Which pressure gives SiGe2SnO8 (Imm2) a volume per atom of 9.809 Å³, within 0.020 Å³, is the question here, and calculations with MACE-MPA-0 in MACE 0.3.16 settle it. Runs are available at 0, 4, 8 and 12 GPa and at no other settings.

At 0 GPa, the first calculation yields 9.986 Å³. The current result is too high, and pressure lowers the volume per atom. The next run therefore uses 8 GPa and yields 9.643 Å³.

The two most recent runs define a straight line that meets the target at about 4.1 GPa. The run at 4 GPa, the nearest available setting, gives 9.805 Å³. At 4 GPa the calculation yields 9.805 Å³, close enough to 9.809 Å³, so three runs suffice.